## A target formation energy among crystals that contain magnesium

There are 11 crystals that contain magnesium to choose from. We look for one with a formation energy of -1.056 eV/atom, within 0.060 eV/atom, calculating one candidate at a time with PBEsol in SIESTA 5.4.2. Previous calculations supply the volume per atom for all candidates. They are listed below.

| candidate | structure | volume per atom (Å³) |
|---|---|---|
| Mg2TeSe | P4/mmm | 23.5 |
| MgTe | rock salt | 26.4 |
| Mg4CdTe4S | Imm2 | 31.8 |
| Mg3SeS2 | P-6m2 | 19.0 |
| Mg5Ag3 | Amm2 | 19.0 |
| MgZn3O4 | R-3m | 9.5 |
| Mg6BiSbAs2 | Fmm2 | 27.1 |
| MgZnO2 | Cmmm | 12.4 |
| MgHg3O4 | Cmmm | 13.0 |
| Mg3Zn3N4 | P2/m | 12.0 |
| MgZn3O4 | Cmmm | 9.5 |

For crystals that contain magnesium, previous results link the two properties. A larger volume per atom usually comes with a higher formation energy. This guides the choice.

For MgZn3O4 (R-3m), the first candidate, the calculation yields -1.968 eV/atom.

Too low a result points to a crystal with a larger volume per atom. The choice is Mg3SeS2, with 19.0 Å³. It yields -1.378 eV/atom.

A straight line through the last two results puts the target at a volume per atom of about 24.2 Å³. Among the remaining candidates, Mg2TeSe comes nearest with 23.5 Å³, and it gives -1.036 eV/atom.

This meets the target of -1.056 eV/atom within the tolerance. The crystal sought has been found after three runs.